The question addressed is which of 8 crystals of space group C2 has a minimum direct gap of 3.89 eV, within 0.09 eV. The minimum direct gap is calculated one candidate at a time with HSE06@PBE in GPAW. Before the values were calculated, the structures were relaxed with r2SCAN+D3(BJ). The following table gives the mean atomic mass, already known, for each candidate.

| candidate | mean atomic mass (u) |
|---|---|
| Pt2SnSe4S2 | 98.76 |
| NbI2O | 90.68 |
| AuSbP2Se6 | 85.45 |
| TeSeO6 | 37.82 |
| ZnGeCl6 | 43.84 |
| B2AsN | 27.64 |
| AgSbP2Se6 | 76.54 |
| Si3GeC2O4 | 24.49 |

For crystals of space group C2, it is known from earlier results that a higher mean atomic mass mostly goes with a smaller minimum direct gap. Candidates are chosen with this in mind.

A first calculation was made for TeSeO6, giving 4.13 eV. Since the result was too high, ZnGeCl6 was chosen next for its higher mean atomic mass of 43.84 u. A value of 3.87 eV was obtained. This is the crystal that was looked for, and no further candidates are examined. In total, two runs were required.